Controlling the mean nearest-neighbour distance of Sc4InN5 (I4/m) by biaxial strain in the (001) plane

For Sc4InN5 (I4/m), we seek the biaxial strain in the (001) plane at which the mean nearest-neighbour distance comes to 2.18 Å within 0.01 Å, using PET-OMat-S+D3(BJ) calculations in UPET 0.3.1. Calculations are available only at -1, 0, +1 and +2 %, so the answer must be chosen from these settings.

At 0 %, the starting point, the result is 2.20 Å.

Because stretching a crystal usually moves its atoms apart, a value that is too high calls for a move to -1 %. That setting gives 2.18 Å. The target of 2.18 Å is thereby reached within the tolerance, after two runs in total.